We looked for the strain along [001] under uniaxial stress that brings the band gap of HfSi2SnO8 (I-4m2) to 4.79 eV (tolerance 0.01 eV), calculating with HSE06@PBE in GPAW 26.7.0. All structures were relaxed with PBEsol before these calculations. Calculations can only be run at the following settings: -1.5, -1, -0.5 and 0 %.

The first run, at -1 %, gives 4.83 eV. The value lies above the target, so a second point at -1.5 % was calculated to fix the direction. It gives 4.85 eV.

Drawing a straight line through the last two results suggests about 0.00 %. The nearest setting we can use is 0 %, giving 4.76 eV. From the last two runs, a linear estimate gives roughly -0.50 %. The run at -0.5 %, the closest available, yields 4.79 eV. That meets the tolerance, and the search finishes after four runs.